PBEsol calculations in VASP 6.6.1 are used to find at which share of Ni replaced by Pt the lattice parameter a of NiSi2 (fluorite) equals 5.721 Å, within 0.020 Å. Calculations can be carried out only at the following settings: 0, 25, 50, 75 and 100 %.

The first run, at 0 %, gives 5.395 Å. With the first run at the end of the available range and its result too low, all remaining candidates lie on one side. 50 % is tried next and gives 5.586 Å. The last two runs, joined by a straight line, put the target near 85 %. 75 % is the closest available setting and gives 5.674 Å. From a linear estimate through the last two runs, the target lies near 88 %. The run at 100 %, the closest available, gives 5.758 Å. None of the available settings gives a result within the tolerance. The target of 5.721 Å falls between the results of the neighbouring settings 75 % and 100 %. 100 % is the closer of the two, with 5.758 Å, and a straight line between both results meets the target at about 89 %.